For LaAgSb2 (P4/nmm), we look for the pressure that gives an elastic constant C33 of 114 GPa (within 2 GPa). Calculations with PBEsol in VASP will tell us. We can only run the calculation at a fixed set of settings. These are 0, 2, 4 and 8 GPa.

Our starting point is 0 GPa. There the value is 81 GPa. We started at the extreme setting. The value was too low. So we can only move in one direction, and 4 GPa comes next. It gives 97 GPa. A linear estimate from the last two runs puts the target near 8.2 GPa. We take the closest setting we have, 8 GPa. The result is 115 GPa. This is within the tolerance, and the search ends. In total we made three runs.